We look among 13 crystals that contain silicon for a maximum zone-centre phonon frequency without LO shift of 871 cm⁻¹, within 20 cm⁻¹. The maximum zone-centre phonon frequency without LO shift is computed for a single candidate at a time, using r2SCAN+D3(BJ) in the unnamed code. Earlier calculations supply one number per candidate: its volume per atom. The table gives these numbers.

```
candidate           volume per atom (Å³)
Cs2SiF6 (Fm-3m)                   19.081
ZrSiO4 (I4_1/amd)                 10.874
SiS2 (P2_1/c)                     22.818
GeSiC2 (P-6m2)                    15.025
HfSiSe4 (I4_1/amd)                24.195
Sc2ZnSiO6 (I4/m)                   9.588
MgCu2SiS4 (I-42m)                 18.270
SiO2 (rutile)                      7.732
Sr2SiGeN4 (I-4)                   13.535
SiO2 (I-42d)                      14.472
SiTe2 (Ibam)                      34.706
SiGeO4 (I4_1/a)                   10.945
SiO2 (CdI2 type)                   9.342
```

Earlier results give a useful hint, at least for crystals that contain silicon. The volumes per atom and maximum zone-centre phonon frequencies without LO shift mostly move in opposite directions. So a candidate with a larger volume per atom likely has a lower maximum zone-centre phonon frequency without LO shift.

1. We start with SiTe2. The result is 413 cm⁻¹.
2. The result is below the target. We turn to a crystal with a smaller volume per atom: Cs2SiF6, at 19.081 Å³. Its result is 721 cm⁻¹.
3. Draw a straight line through the last two points. It reaches the target at a volume per atom of roughly 11.471 Å³. SiGeO4, at 10.945 Å³, is the closest match left. It gives 902 cm⁻¹.
4. Fitting a straight line to the last two results gives a volume per atom of about 12.338 Å³. So Sr2SiGeN4 is next, at 13.535 Å³. Its result is 870 cm⁻¹.

That is close enough to 871 cm⁻¹. The search among the crystals ends here.